Which of 14 crystals that contain arsenic has a band gap of 0.36 eV, within 0.07 eV? The band gap is calculated for one candidate at a time with r2SCAN in the unnamed plane-wave code. Each candidate is listed below together with its known mean atomic mass.

```
candidate,structure,mean atomic mass (u)
Ga3SbAsP,Cm,73
Ga3CuAs2Se2,P-4m2,73
AlGaIn2As4,P-4m2,78
AlIn5AsP5,P3m1,69
AlGa3Bi2As2,Cm,100
AlB4As2P3,R3m,31
Fe3As,Cu3Au type,61
AlGa2InSb3As,Pm,90
Al6Ag2As3PTe4,Fmm2,71
In4As3P,Amm2,89
Al2In2SbAs3,Pm,79
LuScAs2O8,I-4m2,41
TlBAsP,R3m,80
Al2Ga2AsP3,Fmm2,45
```

Among crystals that contain arsenic, a higher mean atomic mass has in earlier results mostly gone together with a smaller band gap. The search makes use of this tendency.

1. Calculation begins with LuScAs2O8, which gives 4.67 eV.
2. The last value being too high, AlGa2InSb3As follows, with a higher mean atomic mass of 90 u. It returns 0.00 eV.
3. A linear estimate places the target at a mean atomic mass of about 86 u. The closest remaining choice, In4As3P with 89 u, returns 0.28 eV.
4. Being too low, the last result points to a lower mean atomic mass. TlBAsP, with 80 u, is calculated next and gives 0.00 eV.
5. For TlBAsP, the result departs from the target despite the trend, which indicates that factors other than mean atomic mass play a part. The search goes on. Since the value falls short of the target, the next candidate has a lower mean atomic mass. This is Ga3CuAs2Se2 (73 u), which yields 0.30 eV.

Since the value is sufficiently close to the target of 0.36 eV, this is the crystal that was being looked for. The search required five runs.